Which of these 13 crystals that contain cadmium reaches a band gap of 3.05 eV (within 0.08 eV)? We check one candidate after another with PBE0 calculations in VASP 6.6.1. These calculations start from structures that had already been relaxed with r2SCAN. Known mean atomic mass of the candidates:

| candidate | mean atomic mass (u) |
|---|---|
| Zn2CdSe2S (P1) | 72.2 |
| CdCu2GeS4 (Pmn2_1) | 55.0 |
| GaInCdS4 (Ama2) | 60.7 |
| Cd5PbSe4S2 (Cm) | 95.8 |
| Cd2SiGeAs2P2 (C2) | 67.2 |
| CdHgPbTe2Se (Cm) | 142.4 |
| CdHgSeS (I-4m2) | 106.0 |
| Cs2CdSeSO6 (R3m) | 53.2 |
| MnCdTe2 (Cm) | 105.6 |
| CdAg2SiTe4 (I-42m) | 108.3 |
| Zn2CdS3 (I-4m2) | 56.6 |
| YInCd2O5 (P6_3/mmc) | 56.5 |
| CdCu2SnSe4 (I-42m) | 84.3 |

The choice is guided by a trend seen in earlier results for crystals that contain cadmium: the ones with a higher mean atomic mass mostly have a smaller band gap.

Starting with CdAg2SiTe4, we get 1.66 eV. That is too low. The next candidate, Zn2CdSe2S, has a lower mean atomic mass (72.2 u) and gives 2.89 eV. From the last two results, a straight line suggests a mean atomic mass of about 67.5 u. Among the remaining crystals, Cd2SiGeAs2P2 with 67.2 u is closest. It gives 2.19 eV. Cd2SiGeAs2P2 does not follow the rule of thumb: its result moved away from the target. So the mean atomic mass is not everything, and we continue. Since that falls short, we go for a lower mean atomic mass. Cs2CdSeSO6, with a mean atomic mass of 53.2 u, gives 5.59 eV. A linear estimate from the last two results points to a mean atomic mass of roughly 63.7 u. The closest remaining candidate is GaInCdS4, at 60.7 u, which gives 2.99 eV. This crystal meets the target of 3.05 eV within the tolerance, and the search ends.